Search over the biaxial strain in the (100) plane for a target maximum zone-centre phonon frequency without LO shift in PtS (P4_2/mmc)

Calculations with PBEsol (VASP) are used to find the biaxial strain in the (100) plane that brings the maximum zone-centre phonon frequency without LO shift of PtS (P4_2/mmc) to 462.6 cm⁻¹, within 0.9 cm⁻¹. Calculations are available only at the following settings: 0, +0.5, +1 and +1.5 %.

At 0 %, the initial calculation yields 475.3 cm⁻¹.

With the first result, obtained at the end of the range, exceeding the target, the remaining candidates all lie on one side. +1 % follows and yields 463.1 cm⁻¹.

This agrees with the target within the tolerance. The search ends after two runs.